Here is the search for a Debye temperature of 491.39 K, within 20.00 K, among 12 crystals that contain silicon. Each candidate was calculated in turn with SevenNet-0 in SevenNet.

The mean atomic mass was already known for every candidate, as listed below.

```
candidate            mean atomic mass (u)
Ni2IrSi6 (P-3m1)                       53
Pd3RuSi8 (Pm-3m)                       54
Co2Ni2RuSi10 (I4mm)                    41
Ni2SiGe (P2_1/m)                       55
ZrTaSi4 (C2/m)                         64
SiSbAsO7 (P6_3)                        34
CaCuSi (P-62m)                         44
YScSiGeO7 (P1)                         32
IrRuSiGe (Pmn2_1)                      99
Sc2AlGaSiO8 (Cm)                       26
Si5Sn7 (Cm)                            81
MgZnSiGeO6 (R3)                        29
```

The guide here was a trend from earlier results for crystals that contain silicon, in which a higher mean atomic mass mostly comes with a lower Debye temperature.

CaCuSi came first and gave 344.23 K. Too low, so I picked Sc2AlGaSiO8, whose mean atomic mass of 26 u is lower. Its result was 578.83 K. To bring the value down, I chose Co2Ni2RuSi10, with a higher mean atomic mass of 41 u, and it gave 259.88 K. Going by a straight line through the last two results, a mean atomic mass of about 30 u should hit the target. That made MgZnSiGeO6, with 29 u, the next choice, and it gave 597.89 K. The value was above the target. Going to a higher mean atomic mass meant SiSbAsO7, at 34 u, which gave 372.32 K. The last two results, joined by a straight line, point to a mean atomic mass of about 31 u. Among those left, YScSiGeO7 is closest with 32 u. Its result was 503.57 K. Since this is within the tolerance, this crystal is the answer, found after six runs.